Here we search 12 crystals that contain silicon for one with a minimum direct gap of 2.11 eV, with a tolerance of 0.20 eV. Each step is a PBE calculation in VASP 6.6.1 for a single candidate. Earlier calculations give the formation energy for every candidate, as shown in the following table.

```
candidate  structure  formation energy (eV/atom)
ZrSi2O6         C2/c                      −2.998
ZrSi5C6         P31m                      −0.183
LiSiBO4          I-4                      −2.589
HfSi4GeN8        I-4                      −0.846
CdSiO3           R32                      −1.776
MgSi2GeO6         R3                      −2.293
La3AgSiS7       P6_3                      −1.615
TiSi3O8         C2/m                      −2.665
ZrTiSi2O8        I-4                      −2.882
Hf2SiSnO8         P2                      −2.762
TiSiSe4           P2                      −0.465
Si6Ge5Sn          Cm                       0.051
```

When we look at earlier results for crystals that contain silicon, a higher formation energy tends to go with a smaller minimum direct gap. That gives us a sensible way to choose.

Our first calculation is for Hf2SiSnO8, with a result of 3.70 eV. Too high. The next candidate should have a higher formation energy, so we take CdSiO3, at −1.776 eV/atom, and get 2.03 eV. We are now close enough to the target of 2.11 eV, and this crystal is the one we wanted.